Hf2CN (R-3m): finding the share of Hf replaced by Sn for a given lattice parameter a

The lattice parameter a of Hf2CN (R-3m) is to be brought to 3.249 Å, within 0.002 Å, by choosing the share of Hf replaced by Sn. Each run is a PET-OMat-S calculation in UPET. The runs are restricted to 0, 7.14, 12.5 and 25 %, and no other settings are available.

The first run, at 12.5 %, gives 3.260 Å. Since the result exceeds the target and one run gives no direction, we next try 25 % and obtain 3.306 Å.

A straight line through the last two runs reaches the target at about 9.5 %. The nearest available setting is 7.14 %, which gives 3.255 Å. Right direction, but not far enough. The next run, at 0 %, gives 3.249 Å. That lies within the tolerance, and the search is complete after four runs.